Finding the biaxial strain in the (110) plane at which HfSiO4 (I4_1/amd) reaches a chosen strain normal to the plane

To see at which biaxial strain in the (110) plane HfSiO4 (I4_1/amd) attains a strain normal to the plane of -2.2 %, within 0.2 %, we run a sequence of calculations with LDA in VASP 6.6.1. The calculations are limited to a fixed set of settings, namely -2, -1, +1 and +2 %, and no values in between are available.

At +1 %, the starting point, the result is -1.2 %.

The value so far is too high. Since a crystal that is stretched in a plane usually gets thinner across it, the next setting should lie on the side this indicates, and so we take +2 %, which gives -2.3 %. That lies within the tolerance of the target, so the search ends here.